Which biaxial strain in its plane brings the band gap of GeSe (single layer) to 0.500 eV, within 0.030 eV? Calculations with PBEsol, done in Quantum ESPRESSO, settle this. The available settings are -3, -1.5, 0, +1.5 and +3 %. No other setting can be run.

Start at 0 %. The run gives 0.891 eV.

Too high. With one run, the way to go is unclear. The second run, at −1.5 %, gives 0.761 eV.

A straight line through the last two runs reaches the target at about −4.5 %. The nearest available setting is −3 %. It gives 0.491 eV.

This lies within the tolerance. The search is complete after three runs.